## The Fermi velocity of crystals of space group R-3m and the selection of a candidate

The search covered 11 crystals of space group R-3m, and the aim was a Fermi velocity of 2.7 ×10⁵ m/s, within 0.1 ×10⁵ m/s. The Fermi velocity was obtained for each candidate in turn with AM05 in Quantum ESPRESSO. The crystal structures had been relaxed beforehand with PBE. Before the search, the mean atomic mass of every candidate was available. These values are listed in the table that follows.

```
candidate  mean atomic mass (u)
FeNi                       57.3
NiAg                       83.3
Co3Pd                      70.8
ZrHfC2                     73.4
MnCdO2                     49.8
AlInBi2                   139.9
Co3Cu                      60.1
MnNi                       56.8
In2PCl                     74.0
Co3Rh                      69.9
Co3Ir                      92.3
```

For crystals of space group R-3m, earlier work had found that the Fermi velocity tended to be higher when the mean atomic mass was higher. This served as a guide in choosing candidates.

The search began with In2PCl, which gave 5.3 ×10⁵ m/s. The result exceeded the target, and a candidate with a lower mean atomic mass was chosen, MnCdO2 at 49.8 u. This gave 2.4 ×10⁵ m/s. A straight line through the last two results put the target at a mean atomic mass of about 52.3 u. Of the candidates left, MnNi came nearest, at 56.8 u, and it gave 2.7 ×10⁵ m/s. The crystal MnNi met the target with 2.7 ×10⁵ m/s, after three runs.